We sought the biaxial strain in the (010) plane at which the density of Nb3V2CN4 (Amm2) reaches 7.01 g/cm³, within 0.03 g/cm³, using PET-MAD-S 1.6 calculations in UPET. Only the settings 0, +1.5, +3 and +4.5 % are accessible in the present set of runs.

Our initial setting of 0 % gives 7.36 g/cm³. At this stage the result was too high. It is known that stretching a crystal usually lowers its density, so +1.5 % was chosen next, giving 7.18 g/cm³. At +3 %, the setting closest to the linear estimate of +2.9 %, the result is 7.02 g/cm³. Since this result is within the tolerance, no further runs were needed. In total, the search took three runs.